Task: among 9 crystals of space group Cm that contain sulfur, find one with a minimum direct gap of 1.966 eV ± 0.060 eV. Each candidate is calculated separately with HSE06@PBE in GPAW. Before the property calculations, each structure was relaxed with PBEsol.

The table gives the known mean atomic mass of every candidate.

```
candidate   mean atomic mass (u)
Zn2SeS                      60.4
CdPb4SeS4                  114.8
Cs2RbKS6                    58.3
ZnCd6Te6S                  109.8
ZnCd4SeS4                   72.2
MgPb4SeS4                  106.0
Cd4Pb4SeS7                  98.9
CdPbS2                      95.9
Zn5SeS4                     53.4
```

In earlier results for crystals of space group Cm that contain sulfur, mean atomic masses and minimum direct gaps mostly move in opposite directions: a higher mean atomic mass, a smaller minimum direct gap. The selection follows this trend.

Starting with Cs2RbKS6, the minimum direct gap comes out at 2.541 eV.

Above the target. Next is ZnCd4SeS4, whose mean atomic mass is higher at 72.2 u, with a result of 1.941 eV.

It meets the target 1.966 eV, and the search ends with this crystal.